Search over share of N replaced by As for a wanted lattice parameter c of GaN (wurtzite)

The question was at which share of N replaced by As the lattice parameter c of GaN (wurtzite) reaches 6.350 Å, within 0.070 Å. It was answered by calculations with PET-MAD-S 1.6 in UPET. Runs can only be carried out at the following settings: 0, 16.7, 66.7, 83.3 and 100 %.

A first run was made at 100 % and gave 6.607 Å.

Since the first run already used an extreme setting and its value came out too high, the search could only continue in one direction. The next run was made at 66.7 %, which gave 6.070 Å.

A straight line through the last two results gives about 84 % for the target. The nearest available setting is 83.3 %, which gave 6.350 Å.

With this result the target of 6.350 Å is reached within the tolerance, and the search was ended after three runs.